# Ionisation energy of ZnCdTe2 (P3m1) as a function of thickness of a film with (11-20) faces

We seek the thickness of a film with (11-20) faces that brings the ionisation energy of ZnCdTe2 (P3m1) to 5.351 eV, within 0.020 eV, using WC calculations in SIESTA. Structural relaxation was done separately, with PBE. Given: calculations can be carried out at 4.5, 6.8, 9 and 11.3 Å and at no intermediate or further setting.

The first run is at 9 Å and gives 5.476 eV. Above the target, with no direction known from a single run. Run 2, at 11.3 Å: 5.358 eV. The target is 5.351 eV, and this result is within the tolerance. Total: two runs.